At what biaxial strain in the (0001) plane does the density of Al3CoNi (R3m) come to 4.90 g/cm³, within 0.01 g/cm³? I answered this with PET-OMat-S calculations in UPET. Only a fixed set of settings was available for the calculations, namely -3, -2, -1 and 0 %, so the answer has to be one of these.

The first run, at 0 %, gives 4.84 g/cm³.

It is known that stretching a crystal usually lowers its density. As the result up to this point was too low, this pointed towards -1 %, which gave 4.90 g/cm³. The result is within the tolerance of the target, so the search finished after two runs.